At which pressure does the mean nearest-neighbour distance of Li2CuBi (Heusler) come to 2.6906 Å? The tolerance is 0.0100 Å. Runs are done with PET-MAD-S 1.6 in UPET. The available settings are 0, 4, 8, 12 and 16 GPa. No others can be run.

Starting point: 0 GPa. Result: 2.7924 Å. The value so far is too high. It is known that pressure usually brings the atoms closer together. So the next setting is 4 GPa. It gives 2.7211 Å. Not far enough yet. Going on to 8 GPa gives 2.6689 Å. The target 2.6906 Å lies between the results for 4 GPa and 8 GPa. These two are neighbours among the available settings. Both results are outside the tolerance. The closest is 8 GPa, at 2.6689 Å. Linear interpolation puts the target at about 6.3 GPa.